Searching crystals of space group R-3m for a target density

The search is for a crystal among 14 crystals of space group R-3m whose density is 6.27 g/cm³, within 0.20 g/cm³. Candidates are calculated one at a time with PBE+D3(BJ) in VASP.

Below, each candidate is listed with its mean atomic mass, which is already known.

```
candidate  mean atomic mass (u)
Bi4Te3Se3                   146
Sb2TeSe2                    106
AgAsBr4                      84
In2Te2S                     103
VAuO2                        70
CdPtF6                       53
VS2                          38
TaTe2                       145
SrGaAg2                      93
Si3Ge3N8                     30
Sc2In2Te3                   100
In2S3                        65
LiInCl4                      44
LiBiBr4                      89
```

Since earlier results for crystals of space group R-3m mostly pair a higher mean atomic mass with a higher density, the candidates are chosen accordingly.

1. The calculation for the first candidate, LiInCl4, yields 3.25 g/cm³.
2. Since the value is too low, Sb2TeSe2 is chosen next for its higher mean atomic mass of 106 u. It yields 6.31 g/cm³.

This crystal meets the target, and the search ends after two runs.